Which of these 10 crystals of four elements has an effective hole mass of 0.9 mₑ, within 0.1 mₑ? To answer that, the candidates were calculated one at a time with RPBE in VASP 6.6.1. The crystal structures themselves had been relaxed beforehand with a different method, PBEsol. Previous calculations provide the minimum direct gap of all candidates, as follows:

| candidate | minimum direct gap (eV) |
|---|---|
| CsRbPb2I6 (P4/mmm) | 1.34 |
| Ba3Nb2PbO9 (P6_3/mmc) | 2.96 |
| YSc2Al2N5 (R-3m) | 1.45 |
| Al6Sb3AsP2 (Pmm2) | 0.94 |
| LaScHf2O7 (C2) | 4.67 |
| BaSrNb4O12 (P2/m) | 3.75 |
| Ba3CaNb2O9 (P6_3/mmc) | 3.28 |
| NaTiCuN2 (P-4m2) | 1.47 |
| YSc2In2N5 (R-3m) | 1.88 |
| CsTiCuN2 (P-4m2) | 1.10 |

For crystals of four elements, earlier results suggest a trend: the minimum direct gap and the effective hole mass tend to rise together, so those with a larger minimum direct gap mostly have a larger effective hole mass. This guides which one to pick.

The first candidate is Al6Sb3AsP2, and its effective hole mass comes out at 0.3 mₑ. This is less than the target, which points toward a larger minimum direct gap. YSc2In2N5, with 1.88 eV, gives 0.4 mₑ. Since the value falls short, the next candidate is Ba3Nb2PbO9, whose minimum direct gap of 2.96 eV is larger. The result is 0.9 mₑ. This crystal is the answer, since its result is within the tolerance of the target.